### Screening crystals that contain niobium for a target formation energy

Which of 10 crystals that contain niobium has a formation energy of −2.9057 eV/atom within 0.0900 eV/atom? Formation energy is calculated one candidate at a time with PBE in VASP 6.6.1. Below are the mean nearest-neighbour distances of all candidates, as calculated earlier.

```
candidate  structure  mean nearest-neighbour distance (Å)
NbV2Si6         C2/m                               2.5880
Nb3CN2          Pmmm                               2.1998
NbAlC2          R-3m                               2.1865
TiNb3S8         C2/m                               2.4106
ZrNbSi2       Pmc2_1                               2.5545
Nb3Mo          Fm-3m                               2.8256
ScNbTe2        P-3m1                               2.8639
RbLiNb2O6        R32                               2.1256
TaNb3P4         Cmmm                               2.5304
ScNbO4         P-4m2                               2.0147
```

Earlier results for crystals that contain niobium show that a larger mean nearest-neighbour distance mostly goes with a higher formation energy. This guides the choice of candidates.

1. First candidate: NbV2Si6, −0.4123 eV/atom.
2. Above the target, so a smaller mean nearest-neighbour distance is tried next. ScNbO4, at 2.0147 Å, gives −2.9612 eV/atom.

This crystal is the one looked for, and the search ends here.